**Locating a required electron affinity among films with (100) faces that contain oxygen**

From a set of 8 films with (100) faces that contain oxygen, a crystal with an electron affinity of 4.1 eV, within 0.1 eV, is to be found. For this, PBE calculations in GPAW 26.7.0 are carried out on one candidate after another. The geometries were not optimized with the present method. They had been relaxed with PBEsol in advance.

Values of the band gap from earlier calculations are available for all candidates and are collected below.

| candidate | crystal structure | film | band gap (eV) |
|---|---|---|---|
| LaTaSi2O8(100) | I-4m2 | 6.9 Å | 3.246 |
| Hf2SeO3(100) | – | 10 Å, Se at the surface | 0.775 |
| ScAlGa2O6(100) | – | 12 Å, Sc at the surface | 3.571 |
| AlGa2InO6(100) | – | 12 Å, In at the surface | 2.436 |
| PbO2(100) | Pbcn | 5.1 Å | 0.518 |
| SiO2(100) | P4_12_12 | 10.1 Å | 2.373 |
| ZnSiO3(100) | C2/m | 11.8 Å | 1.559 |
| Ta3P3Se2O13(100) | – | 10 Å, Se at the surface | 0.677 |

Earlier results show a trend for films with (100) faces that contain oxygen: those with a larger band gap mostly have a smaller electron affinity. Candidates are chosen with this in mind.

The first calculation concerns ZnSiO3(100). Its electron affinity comes out at 4.8 eV. This is above the target, so a crystal with a larger band gap is taken next. The choice is SiO2(100), whose band gap is 2.373 eV, and it gives 4.7 eV. As the value is too high, a candidate with a larger band gap is selected, namely LaTaSi2O8(100), with 3.246 eV. Its result is 3.9 eV. The result lies below the target. Moving to a smaller band gap, the next candidate is AlGa2InO6(100) (2.436 eV), which gives 4.1 eV. With this result inside the tolerance, the search identifies this crystal as the one sought.